### Tuning the phonon-limited hole mobility at 300 K along the stress of BP (zinc blende) by strain along [111] under uniaxial stress

For BP (zinc blende), we need the strain along [111] under uniaxial stress at which its phonon-limited hole mobility at 300 K along the stress comes to 7925.20 cm²/(V s) within 300.00 cm²/(V s). We find it with PBEsol runs in Quantum ESPRESSO. The mobility also draws on other calculations: HSE06 bands from VASP, and GGA electron–phonon couplings from Quantum ESPRESSO. Only the settings -3, -2, -1 and 0 % are available for runs.

The first run, at 0 %, gives 1020.32 cm²/(V s). Because the first run already sat at one end of the range and came out too low, the search can only move to one side. With −1 %, the result is 4869.97 cm²/(V s).

Drawing a straight line through the last two points puts the target near −1.8 %. We run the closest available setting, −2 %, and get 6901.32 cm²/(V s). The step went the right way but not far enough, so we go on to −3 %. It gives 7968.11 cm²/(V s). That is close enough to the target of 7925.20 cm²/(V s), and the search stops here.